Pressure and the minimum direct gap of GaTe (P6_3/mmc)

This entry tracks a search over pressure for GaTe (P6_3/mmc). The target is a minimum direct gap of 2.03 eV within 0.02 eV, and each run uses TASK in VASP. Structures were relaxed beforehand with r2SCAN+D3(BJ). Available settings for the runs: 0, 2, 4, 6 and 8 GPa, and no others.

At 0 GPa, the first calculation returns 1.75 eV. Undershoot on run one, taken at the limit of the settings. Moving inward to 4 GPa, the value is 1.90 eV. Fitting a straight line to the last pair of runs points to about 7.5 GPa. At 8 GPa, the nearest setting on offer, the result is 2.19 eV. Drawing a straight line through the two latest results puts the target at about 5.8 GPa, so 6 GPa is used as the nearest available setting. Result: 2.04 eV. Close enough to 2.03 eV. Done after four runs.